Using VASP 6.6.1 with PBE+D3(BJ), we search for the biaxial strain in the (001) plane giving Zr2BrN2Cl (Pmm2) a minimum direct gap of 1.683 eV, within 0.010 eV. Any run has to use one of -0.8, 0, +0.8 and +1.6 %.

First, at 0 %: 1.827 eV. The value is above the target. With only one point, the direction is unclear, so we try +0.8 % and get 1.753 eV.

Linearly, the last two runs point to about +1.56 %. Running at +1.6 %, the nearest available, yields 1.682 eV. That is close enough to the target of 1.683 eV, and the search stops here.